Mean nearest-neighbour distance of SrTiO3 (cubic perovskite) as a function of pressure

This search finds the pressure that brings the mean nearest-neighbour distance of SrTiO3 (cubic perovskite) to 2.120 Å, with a tolerance of 0.003 Å. All runs were done with PBE in CP2K. Only the settings 0, 4, 8, 12 and 16 GPa can be used here, so any value in between has to be judged from these runs.

Starting at 0 GPa, we obtain 2.135 Å.

At this point the result is too high. It is known that pressure usually brings the atoms closer together. Following that, the next run uses 4 GPa, and the value there is 2.119 Å. This falls inside the tolerance, so no further runs are needed. In total the search took two runs.